## Biaxial strain in the (0001) plane needed for a chosen band gap in CaMg2Sb2 (P-3m1)

The band gap of CaMg2Sb2 (P-3m1) should come to 1.10 eV, within 0.02 eV. I search over the biaxial strain in the (0001) plane, with HSE06@PBE in GPAW. Structural relaxation was done separately, with PBEsol. I have no settings other than 0, +1, +2 and +3 % to work with.

Starting point 0 %. Result: 1.33 eV. I started at one end of the available settings and the value was too high. Every remaining setting lies on one side. With +2 % the value is 1.10 eV. That meets the target of 1.10 eV, and I end the search.